Selecting from crystals that contain selenium by bulk modulus

Among 11 crystals that contain selenium, the aim is a bulk modulus of 54.8 GPa within 1.0 GPa. Candidates are calculated one after another with PET-OMAD-S in UPET 0.3.1. Listed below is the volume per atom for each candidate, as found in earlier calculations.

```
candidate	structure	volume per atom (Å³)
NaNbSe2	P6_3/mmc	19.990
Lu4SeS3	Pm-3m	19.717
Cd2Hg3Se2S3	R3m	26.416
Zn3Te2Se	I4/mmm	21.403
SrCa3Se4	Pm-3m	26.476
ZnCd2HgSe2S2	P3m1	25.082
In2Sb2Te5Se	Cm	29.617
Mg2AlAgSe4	I-42m	25.097
GaAg2BSe3S	P1	20.474
Cd2Hg2SeS3	P3m1	25.859
Li3PSe2S2	Fmm2	20.699
```

Earlier results for crystals that contain selenium show that those with a larger volume per atom mostly have a lower bulk modulus. This guides the choice of candidates.

The search begins with Zn3Te2Se, which gives 68.8 GPa. Too high. Moving to a larger volume per atom, the next choice is Cd2Hg2SeS3 (25.859 Å³), which yields 56.4 GPa. From a linear estimate through the last two results, the target lies near a volume per atom of 26.434 Å³. The closest remaining candidate is Cd2Hg3Se2S3, at 26.416 Å³, which gives 55.0 GPa. This is the crystal that was looked for, and the search ends here.